## Adjusting the biaxial strain in the (100) plane to set the in-plane stress of MgZn3Cd2O6 (Cm)

Calculations at the SevenNet-l3i5 level in SevenNet were used to locate the biaxial strain in the (100) plane at which MgZn3Cd2O6 (Cm) attains an in-plane stress of 2.5 GPa, to within 0.3 GPa. Runs can be carried out only at -2, -1, +1 and +2 %, with no intermediate settings.

We began at +1 %, which yields 1.3 GPa. With the current value too low, the choice of the next setting follows from the fact that more stretching needs more tensile stress. Accordingly, +2 % is calculated next and yields 2.7 GPa.

Since this is within the tolerance, the search is complete after two runs. Interpolation between the runs places the setting for exactly 2.5 GPa at roughly +1.86 %.